Search over biaxial strain in the (0001) plane for a target band gap in GaBP2 (P3m1)

The task for GaBP2 (P3m1) is to find the biaxial strain in the (0001) plane that brings its band gap to 0.43 eV, within 0.01 eV, using PBE calculations in FLEUR. Structures were relaxed beforehand with PBEsol. Runs can be done at 0, +1, +2 and +3 % only.

Starting point 0 % yields 0.33 eV.

Undershoot on run one, taken at the limit of the settings. Moving inward to +1 %, the value is 0.43 eV. Close enough to 0.43 eV. Done after two runs.